The aim was to find the pressure at which the lattice parameter a of TaMoN2 (P-6m2) reached 2.902 Å, within 0.001 Å. This was determined by calculations with PBE in Quantum ESPRESSO. The available settings were limited to 0, 2, 4 and 6 GPa, and no runs were made at other values.

The run at 0 GPa came first and gave 2.915 Å. The value so far was too high. Since pressure usually shortens the lattice parameters, the next run used 4 GPa, which gave 2.902 Å. At 4 GPa the value of 2.902 Å met the target, and the search ended after two runs.